# Maximum zone-centre phonon frequency without LO shift across crystals of space group C2: progress toward a match

The question for this part of the work was which of 14 crystals of space group C2 reaches a maximum zone-centre phonon frequency without LO shift of 424 cm⁻¹, within 20 cm⁻¹. We answered it with PET-MAD-S 1.6 calculations in UPET, one candidate after another. Previous calculations provide the mean nearest-neighbour distance for all candidates, which are summarised in the table that follows.

| candidate | mean nearest-neighbour distance (Å) |
|---|---|
| Mg10GaTl | 3.09 |
| Ga2AsP | 2.39 |
| Mg10TlCd | 3.13 |
| TiTaSi2Ge2 | 2.57 |
| ScAl2In3N6 | 2.13 |
| Mg10AlTl | 3.10 |
| Au4Br3N3 | 2.17 |
| AlIn4As3N2 | 2.22 |
| Al5As2P3 | 2.39 |
| Si5Sn7 | 2.55 |
| Si8Ge7C | 2.24 |
| CaAlInTe2S2 | 2.46 |
| Mg10InTl | 3.16 |
| B5Sb2AsN2 | 1.79 |

Earlier results for crystals of space group C2 show that those with a larger mean nearest-neighbour distance mostly have a lower maximum zone-centre phonon frequency without LO shift, and this was used to guide the choice of candidates. A first calculation, for CaAlInTe2S2, yielded a maximum zone-centre phonon frequency without LO shift of 454 cm⁻¹. This is too high, so we turned next to a crystal with a larger mean nearest-neighbour distance, namely Si5Sn7, whose mean nearest-neighbour distance is 2.55 Å. It gave 423 cm⁻¹. With this result the sought crystal had been found, and no further candidates were examined.